## Computational screening of crystals with the spinel structure by elastic constant C11

Which of 11 crystals with the spinel structure has an elastic constant C11 of 87.49 GPa, within 6.00 GPa? We calculate elastic constant C11 for one candidate at a time, at the PBE level with VASP. Previously calculated values of the formation energy for all candidates are collected in the table that follows.

```
candidate  formation energy (eV/atom)
Lu2ZnS4                         −1.68
Mg2PbO4                         −1.95
Al2CuO4                         −2.27
ZnIn2O4                         −1.51
Al2CdTe4                        −0.39
ZnAl2O4                         −2.63
ZnGa2O4                         −1.77
CaLu2S4                         −2.06
Cr2CdSe4                        −0.56
La2CdS4                         −1.66
Mg2SnO4                         −2.26
```

Within crystals with the spinel structure, previous results link a higher formation energy mostly to a lower elastic constant C11. The next candidate is chosen with this in mind. The calculation for ZnGa2O4 comes first and returns 232.53 GPa. Next is Al2CdTe4, whose formation energy of −0.39 eV/atom is higher. Its result is 58.27 GPa. A straight line through the last two results puts the target at a formation energy of about −0.62 eV/atom. Closest among those left is Cr2CdSe4 (−0.56 eV/atom), which gives 88.92 GPa. At 88.92 GPa, the value for Cr2CdSe4 satisfies the target.